The goal is a band gap of 10.9 eV, with a tolerance of 0.3 eV. We go through 11 crystals that contain fluorine one at a time and calculate the band gap with mBJ in VASP. Before these calculations, we relax all crystal structures with PBEsol. The table below lists the known mean atomic mass for every candidate.

| candidate | structure | mean atomic mass (u) |
|---|---|---|
| Al2InF9 | P4/mmm | 28 |
| MgF2 | rutile | 21 |
| K2SiF6 | Fm-3m | 24 |
| CsF | rock salt | 76 |
| Ca3MgF8 | Pm-3m | 25 |
| LaSF | P4/nmm | 63 |
| CsAgF2 | P4/mmm | 70 |
| K3CrF6 | Fm-3m | 28 |
| CaHf2ZnO4F4 | Cm | 50 |
| Cs2PdF6 | Fm-3m | 54 |
| Rb2MgZnF6 | P4/mmm | 37 |

Earlier results for crystals that contain fluorine show that those with a higher mean atomic mass mostly have a smaller band gap. This guides the choice of the next candidate.

The first candidate is Cs2PdF6, with a band gap of 3.9 eV. This is too low, so the next candidate has a lower mean atomic mass: MgF2, at 21 u. It gives 10.8 eV. This meets the target of 10.9 eV, and the search stops after two runs.